**Choice of pressure for a target band gap in LiSiBO4 (I-4)**

For LiSiBO4 (I-4) I look for the pressure that brings the band gap to 6.755 eV within 0.040 eV. The runs are LDA calculations done in GPAW. The structures used here had been relaxed beforehand with PBEsol, not with the method of the calculations themselves. For this question I am restricted to runs at 0, 5, 10 and 15 GPa.

Beginning with 0 GPa, I get 6.447 eV.

I began at an extreme setting, and the value came out too low. That leaves the settings on a single side, and of these I take 5 GPa next. The result is 6.747 eV.

This result lies close enough to 6.755 eV, and the search ends after two runs.